# Finding the biaxial strain in the (0001) plane at which WTeSe (P3m1) has the required density

This section looks for the biaxial strain in the (0001) plane at which the density of WTeSe (P3m1) is 9.52 g/cm³, within 0.03 g/cm³. All runs use rev-vdW-DF2 in Quantum ESPRESSO. The accessible settings are limited to -3.6, -2.4, -1.2 and 0 %, and no intermediate values can be run.

The first run, at 0 %, gives 9.36 g/cm³. Physically, stretching a crystal usually lowers its density. The value so far being too low, the next run uses -2.4 % and produces 9.72 g/cm³. Using a straight line through the last two runs, the estimate is about -1.1 %. The nearest setting, -1.2 %, yields 9.54 g/cm³. This is within the tolerance of the target, and the search ends.

Below, each run described above appears in the sequence in which it was performed.

| strain (%) | density (g/cm³) |
|---|---|
| 0 | 9.36 |
| -2.4 | 9.72 |
| -1.2 | 9.54 |